To identify, among 11 crystals of three elements, a crystal with an elastic constant C33 of 86 GPa to within 10 GPa, PET-MAD-S 1.6 calculations in UPET are carried out for one candidate after another. Previous calculations provide the mean nearest-neighbour distance for all of the candidates. These values are given below.

| candidate | structure | mean nearest-neighbour distance (Å) |
|---|---|---|
| Lu2ScCd9 | P-3m1 | 3.128 |
| Zr2RuSi | P6_3/mmc | 2.713 |
| Ca4ZnBi | P4mm | 3.180 |
| Ti3Al2W | P4/mmm | 2.739 |
| Mg4As2O9 | P-3c1 | 1.877 |
| Ga2AsP | P3m1 | 2.388 |
| CdZnS2 | P-4m2 | 2.397 |
| Ti2P4Te | P-6m2 | 2.419 |
| WMoC | R3m | 2.139 |
| Y4GaSb | R-3m | 3.016 |
| Nb2AsP | P-6m2 | 2.565 |

The choice is guided by earlier results for crystals of three elements, in which the elastic constant C33 is mostly lower where the mean nearest-neighbour distance is larger.

1. First in line is Ti3Al2W, with a calculated elastic constant C33 of 179 GPa.
2. The next candidate, Y4GaSb, has a larger mean nearest-neighbour distance, namely 3.016 Å, since the last result was too high. Its value is 78 GPa.

This is the crystal that was sought, and the search ends after two runs.